Using MACE-MPA-0+D3(BJ) in MACE, candidates from 13 crystals of space group P4/mmm that contain oxygen are calculated in turn to find a maximum zone-centre phonon frequency without LO shift of 667.64 cm⁻¹, within 8.00 cm⁻¹.

Known mean atomic mass of each candidate:

```
candidate   mean atomic mass (u)
NaLaTi2O6                     35
LiZr2BiO6                     49
KLaSn2O6                      51
BaZrAl2O6                     38
BaTiAl2O6                     34
CaTi2SnO6                     35
CsZr2BiO6                     62
Ba2Ti3PbO9                    51
BaHfAl2O6                     47
Sr3HfTi2O9                    45
Ca2InSbO6                     41
BaSrSeO                       80
Ba2TiPbO6                     63
```

Among crystals of space group P4/mmm that contain oxygen, a higher mean atomic mass has mostly gone with a lower maximum zone-centre phonon frequency without LO shift in earlier results, so that guides which candidate to try. The first candidate is BaTiAl2O6. Its maximum zone-centre phonon frequency without LO shift comes out as 922.90 cm⁻¹. That is too high, so the next candidate should have a higher mean atomic mass: KLaSn2O6, with 51 u, which gives 736.56 cm⁻¹. A straight line through the last two results puts the target at a mean atomic mass of about 57 u. Of those left, CsZr2BiO6 comes nearest (62 u) and gives 777.50 cm⁻¹. Contrary to the rule of thumb, CsZr2BiO6 moved away from the target, so the mean atomic mass is not all that matters. The search continues. Since the value is too high, Ba2TiPbO6 is tried next for its higher mean atomic mass of 63 u. It gives 669.66 cm⁻¹. This is the crystal sought, and the search ends.